**Worked exercise: finding the strain along [001] under uniaxial stress that gives MgSiN2 (I-42d) a chosen volume per atom**

The volume per atom of MgSiN2 (I-42d) depends on the strain along [001] under uniaxial stress. We look for the strain along [001] under uniaxial stress at which it equals 10.853 Å³, within 0.004 Å³. All runs use PBE in the unnamed plane-wave code. The calculations are limited to the settings -1.6, -0.8, 0, +0.8 and +1.6 %.

The first run is at 0 %. It gives 10.811 Å³. Physics helps here: stretching a crystal usually gives it more volume. The current value is too low. So we move to +0.8 %. Its result is 10.832 Å³. The linear estimate is +1.60 %. Of the available settings, +1.6 % is nearest. It yields 10.853 Å³. The value matches the target within the tolerance. The search is complete after three runs.